# Screening crystals of two elements for a desired density

Among 13 crystals of two elements, a crystal is sought whose density is 5.660 g/cm³, within 0.500 g/cm³. Each candidate is calculated in turn with PBE, using VASP 6.6.1.

The following table lists the mean atomic mass of each candidate, which is already known.

```
candidate	structure	mean atomic mass (u)
Li5Be	P-62m	7
Te7Se	Fm-3m	122
BaH4	R-3m	28
MoH2	cubic Laves	33
Zr2H3	P4/mmm	37
Ti4C3	Pm-3m	33
BeAu3	Cu3Au type	150
CoSi	zinc blende	44
CsSe2	cubic Laves	97
Be3C2	R-3c	10
TiAl	rock salt	37
WBi	P2_13	196
CdH2	P4/nmm	38
```

Within crystals of two elements, earlier data show that crystals with a higher mean atomic mass mostly also have a higher density. This is used to direct the search.

1. Starting with TiAl, the result is 3.357 g/cm³.
2. The value lies below the target. The next candidate has a higher mean atomic mass: CoSi, at 44 u, which gives 4.389 g/cm³.
3. This is too low, so a crystal with a higher mean atomic mass is taken next: CsSe2, whose mean atomic mass is 97 u. It gives 5.481 g/cm³.

This matches the target of 5.660 g/cm³ within the tolerance, so the search is complete.